I search for the biaxial strain in the (110) plane that gives TiC (rock salt) a density of 4.90 g/cm³ (tolerance 0.01 g/cm³), calculating with PBEsol in GPAW. I can only run the calculations at -0.8, 0, +0.8 and +1.6 %.

I start at 0 %, which gives 5.01 g/cm³.

The value so far is too high. Since stretching a crystal usually lowers its density, I moved to +1.6 %, which gives 4.90 g/cm³.

The result matches the target of 4.90 g/cm³ closely enough, so I end the search.